### The strain along [100] under uniaxial stress at which AlGa2P3 (I-4m2) reaches the wanted volume per atom

Our aim was to tune the strain along [100] under uniaxial stress until the volume per atom of AlGa2P3 (I-4m2) came within 0.01 Å³ of 20.89 Å³. All runs were done in MACE with MACE-MPA-0. Our choice was restricted to the settings we could actually run, which were -0.5, 0, +0.5 and +1 %.

The run at 0 % comes out at 20.84 Å³.

So far the value is too low. We know that stretching a crystal usually gives it more volume, so the next step was +1 %, which gave 20.93 Å³.

The linear estimate from the last two runs is about +0.56 %. We used +0.5 %, the nearest available setting, which gives 20.89 Å³.

We stopped here, since this result is within the tolerance. In total the search took three runs.